# Setting the volume per atom of AlFeCu3Pd3 (P-4m2) by biaxial strain in the (001) plane

For AlFeCu3Pd3 (P-4m2), we look for the biaxial strain in the (001) plane that brings the volume per atom to 13.604 Å³, to within 0.010 Å³, using PET-OMat-S calculations in UPET. For this, the options are 0, +0.8, +1.6 and +2.4 %, with nothing outside that list.

First up is 0 %, giving 13.526 Å³. The current value is too low. It is known that stretching a crystal usually gives it more volume, so +1.6 % is the sensible next setting. It gives 13.667 Å³.

The last two runs, joined by a straight line, suggest about +0.89 %. At +0.8 %, the nearest setting on offer, the result is 13.599 Å³. That falls within tolerance, which finishes the search in three runs.